Our aim is to tune the biaxial strain in the (11-20) plane until the Young's modulus of ZnSiN2 (R-3m) equals 383.8 GPa within 6.0 GPa, with every step computed using PBEsol in Quantum ESPRESSO 7.5. Runs can be made at -2, -1, 0, +1 and +2 %, but not at values in between or beyond these.

The first run, at 0 %, gives 326.0 GPa. The value so far lies below the target. Since one run cannot show the direction to go, we try +2 % next and obtain 258.1 GPa. From the last two points, a straight line hits the target at about −1.7 %. Running at −2 %, as close as the settings allow, yields 385.4 GPa. The target is met at −2 %, where the result is 385.4 GPa. This took three runs.